# Tuning the lattice parameter a of CuAg2Sn (Pmn2_1) by varying the pressure

Goal: the pressure at which CuAg2Sn (Pmn2_1) has a lattice parameter a of 4.7479 Å, within 0.0090 Å. Calculations with CHGNet 0.3.0 in the chgnet package. Settings other than 0, 4, 8 and 12 GPa cannot be run.

First run at 4 GPa: 4.6775 Å.

Pressure usually shortens the lattice parameters. With the value too low, this points to 0 GPa, which gives 4.7540 Å.

The target of 4.7479 Å is met within tolerance, so the search stops here.